A target bulk modulus among crystals of space group P6_3/mmc that contain carbon

For a set of 11 crystals of space group P6_3/mmc that contain carbon, the task is to find one with a bulk modulus of 207.56 GPa, within 4.00 GPa. Candidates are calculated one by one with PBEsol in the unnamed code. For each candidate, the mean nearest-neighbour distance was already available from earlier calculations:

```
candidate  mean nearest-neighbour distance (Å)
V2SnC                                    2.236
Al2GeC                                   2.242
Ta2Al3C4                                 2.048
TiAlMo2C2                                2.218
Zr2TlC                                   2.505
Zr2InC                                   2.500
Nb3AlC2                                  2.290
Nb2PbC                                   2.402
TiC                                      2.068
Zr2GaC                                   2.451
Zr2AlC                                   2.467
```

For crystals of space group P6_3/mmc that contain carbon, earlier results show that a larger mean nearest-neighbour distance mostly goes with a lower bulk modulus, and the choice of candidates followed this trend.

The first calculation, for Al2GeC, gives 125.40 GPa.

Too low, so a crystal with a smaller mean nearest-neighbour distance is tried: Ta2Al3C4, at 2.048 Å, which gives 224.98 GPa.

From a straight line through the last two results, the target should lie at a mean nearest-neighbour distance of about 2.082 Å. TiC, at 2.068 Å, is the nearest of those left and gives 208.11 GPa.

This crystal is therefore the one the search was looking for.